### A target formation energy among crystals that contain lanthanum

The search asks which of 11 crystals that contain lanthanum has a formation energy of −0.72 eV/atom, within 0.10 eV/atom. The formation energy is calculated with PBE in VASP 6.6.1, one candidate at a time. The table below shows the volume per atom of every candidate, as known from earlier calculations.

<table>
<tr><th>candidate</th><th>structure</th><th>volume per atom (Å³)</th></tr>
<tr><td>NaLaTi2O6</td><td>Amm2</td><td>11.97</td></tr>
<tr><td>LaAl2SbO6</td><td>R3</td><td>11.24</td></tr>
<tr><td>La4Lu2ScAlO12</td><td>Cm</td><td>14.41</td></tr>
<tr><td>LaCr9Si4</td><td>I4/mcm</td><td>13.70</td></tr>
<tr><td>LaNiPdGe2</td><td>P4/nmm</td><td>18.73</td></tr>
<tr><td>LiLa2ZnIn2</td><td>P-6m2</td><td>26.41</td></tr>
<tr><td>LaIn4Ni2</td><td>Pnma</td><td>21.05</td></tr>
<tr><td>LaGa2BiO6</td><td>R32</td><td>12.13</td></tr>
<tr><td>La8MnGa3</td><td>P6_3mc</td><td>29.46</td></tr>
<tr><td>LaMn2In6Ni</td><td>Pmmn</td><td>21.61</td></tr>
<tr><td>La2AlCo2B2</td><td>C2/c</td><td>16.22</td></tr>
</table>

The choice of candidates followed a trend seen in earlier results for crystals that contain lanthanum, where a larger volume per atom mostly comes with a higher formation energy.

The search starts with LaAl2SbO6, whose formation energy comes out at −2.67 eV/atom.

The result is too low. A crystal with a larger volume per atom is chosen next, namely LaIn4Ni2, with 21.05 Å³, and the calculation gives −0.33 eV/atom.

According to a linear estimate based on the last two results, a volume per atom of about 19.41 Å³ should meet the target. Of the remaining candidates, LaNiPdGe2 lies closest at 18.73 Å³, and the calculation returns −0.75 eV/atom.

That result matches the target of −0.72 eV/atom, so this crystal is the one that was sought.